The aim was to find the biaxial strain in the (001) plane at which the band gap of YScAl4N6 (Cm) reached 1.841 eV, within 0.004 eV. Each run was an SCAN calculation in VASP. Before these calculations, all structures were relaxed with r2SCAN. Runs were possible only at -1.5, -0.75, 0, +0.75 and +1.5 %.

A first run was made at 0 %, giving 1.805 eV. The result lay below the target, and a second point was needed to find the direction. At +0.75 % the value was 1.789 eV.

The straight line through the two latest points met the target at about -1.69 %. At -1.5 %, the nearest available setting, the result was 1.871 eV. From the last two runs, a linear estimate placed the target near -0.68 %. The closest setting that could be used was -0.75 %, where the value was 1.840 eV. This met the target within the tolerance. In all, four runs were made.